The question here: at what biaxial strain in the (0001) plane does the minimum optical phonon frequency of MgZnO2 (P3m1) reach 131.39 cm⁻¹, within 0.60 cm⁻¹? We answer it with PBE calculations in VASP. Only the settings 0, +1, +2 and +3 % can actually be computed here.

Our first calculation is at +2 %, and it gives 136.82 cm⁻¹. That is too high, and one run cannot tell us which way to go, so we try +3 % next. It gives 142.47 cm⁻¹. Drawing a straight line through the last two results, we expect the target at about +1.0 %. At +1 %, the nearest setting we can use, the result is 131.65 cm⁻¹. That is within the tolerance, so the search ends here after three runs.